Calculations with CHGNet 0.3.0 in the chgnet package are used to find, among 9 crystals of the Cu3Au type, one whose maximum zone-centre phonon frequency without LO shift is 143.2 cm⁻¹ within 3.0 cm⁻¹. Candidates are taken one at a time.

The following table lists the volume per atom of the candidates, drawn from calculations carried out earlier.

```
candidate  volume per atom (Å³)
FePd3                    14.614
YSn3                     26.159
MgAg3                    18.134
ZnAg3                    17.204
ZnPt3                    15.216
GaNi3                    11.411
TiPt3                    15.428
Ni3Pt                    12.122
Al3Co                    13.714
```

Earlier results for crystals of the Cu3Au type show that those with a larger volume per atom mostly have a lower maximum zone-centre phonon frequency without LO shift. This trend, which holds for crystals of the Cu3Au type, guides the choice of candidates.

Beginning with FePd3, the result is 167.4 cm⁻¹. Since the result exceeds the target, TiPt3 is chosen next for its larger volume per atom of 15.428 Å³. Its value is 141.0 cm⁻¹. The crystal sought has therefore been found, after two runs.